Question: at which share of Cl replaced by H does the volume per atom of KCl (rock salt) reach 30.479 Å³, within 0.400 Å³? Calculations with PET-OMAD-S in UPET answer it. Runs are possible only at the following settings: 0, 25, 50, 75 and 100 %.

The search starts at 75 %, which gives 25.860 Å³. Since the value is too low and the direction is not yet known, the next run is at 50 %. It gives 27.913 Å³. A linear estimate from the last two runs gives about 19 %. The next run uses the nearest setting, 25 %, and gives 29.253 Å³. A straight line through the last two runs reaches the target at about 2 %. The nearest available setting is 0 %, which gives 30.404 Å³. The target 30.479 Å³ is met within the tolerance, and the search ends.